Searching over the strain along [001] under uniaxial stress for a wanted minimum direct gap of SnO2 (I4/m)

At which strain along [001] under uniaxial stress does the minimum direct gap of SnO2 (I4/m) reach 1.80 eV? We allow a tolerance of 0.01 eV and find the answer with PBE calculations in VASP 6.6.1. The settings available to us are limited to -1.6, -0.8, 0, +0.8 and +1.6 %, so the search has to stay within these values.

We begin at 0 %. This first run gives 1.86 eV. This is too high. From one run alone we cannot tell which way to move, so a second run is made at +0.8 %. It gives 1.80 eV. That result lies within the tolerance, and we can stop here. The search took two runs.